Crystals of space group P3m1: a search on volume per atom

Which of 12 crystals of space group P3m1 gives a volume per atom of 25.376 Å³? We accept results within 0.600 Å³. Calculations use r2SCAN in the unnamed plane-wave code, one candidate at a time. For all candidates, the mean atomic mass is known in advance:

| candidate | mean atomic mass (u) |
|---|---|
| TiNbSi | 56.3 |
| TiMoN | 52.6 |
| Zn2TeSe | 84.3 |
| YInAsN | 73.2 |
| ScAlBN3 | 20.8 |
| GaIn2As2P | 80.0 |
| K3NaTeSeO8 | 33.9 |
| Ta2Nb2CN | 95.6 |
| Al2InSb2As | 81.2 |
| AlRu | 64.0 |
| TaSi3C4 | 39.2 |
| AlGa2As2P | 57.9 |

For crystals of space group P3m1, earlier results link mean atomic mass and volume per atom. A higher mean atomic mass usually means a larger volume per atom. The choice follows that link.

Candidate 1 is YInAsN. It gives 22.778 Å³. Too low. We move to a higher mean atomic mass and try Al2InSb2As (81.2 u). The result is 28.976 Å³. A linear estimate from the last two points suggests a mean atomic mass near 76.6 u. The closest remaining crystal is GaIn2As2P, at 80.0 u. The result is 25.672 Å³. This crystal meets the target of 25.376 Å³ within the tolerance. We stop here, after three runs.